Finding the pressure that gives Li2Te (antifluorite) the wanted minimum direct gap

Which pressure gives Li2Te (antifluorite) a minimum direct gap of 3.5 eV, within 0.1 eV? Calculations with PBEsol in ABINIT will tell us. The runs available to us cover 0, 1.5, 3 and 4.5 GPa, and nothing in between.

We start at 0 GPa and get 3.1 eV.
Because the first run used an extreme setting and undershot, every remaining candidate lies on the same side. Next up is 3 GPa, and it comes out at 3.5 eV.
So we are within the tolerance of the target and can stop here.